### Crystals that contain sodium: a search by formation energy

Among 10 crystals that contain sodium, which one has a formation energy of −0.7781 eV/atom, within 0.1000 eV/atom? I find out with PBEsol calculations in VASP, one crystal at a time.

The table below lists the mean nearest-neighbour distance of each candidate, taken from earlier calculations.

```
candidate           structure  mean nearest-neighbour distance (Å)
CsNaPb2Cl6             P4/mmm                                3.012
Na2OsBr6                Fm-3m                                2.706
Na6Se2ClO8F             Fm-3m                                1.973
NaLaO2               I4_1/amd                                2.417
NaGeI3       cubic perovskite                                3.116
NaLiCo2O4                Pmm2                                1.933
NaS                 rock salt                                2.795
NaScTi2O6               Fm-3m                                2.059
Na4CuPdF8                 P-1                                2.033
NaAs               P2_12_12_1                                2.703
```

In earlier results for crystals that contain sodium, the mean nearest-neighbour distance and the formation energy mostly rise together: a larger mean nearest-neighbour distance usually means a higher formation energy. I let this guide the search.

The first candidate is CsNaPb2Cl6, and its formation energy comes out as −1.3826 eV/atom. The result is below the target. I therefore choose NaGeI3, with a larger mean nearest-neighbour distance of 3.116 Å, and get −0.7413 eV/atom. So this crystal is the one I wanted, and I stop here.